Which biaxial strain in the (0001) plane gives TaCuN2 (R-3m) a volume per atom of 11.98 Å³ within 0.04 Å³? Calculations with r2SCAN in VASP answer this. Runs are restricted to -2.4, -1.2, 0, +1.2 and +2.4 %, with no intermediate settings possible.

Starting from 0 % gives 12.43 Å³.

The value so far is too high. Since stretching a crystal usually gives it more volume, the next run uses −2.4 %, which gives 11.98 Å³.

This meets the target within the tolerance, which ends the search.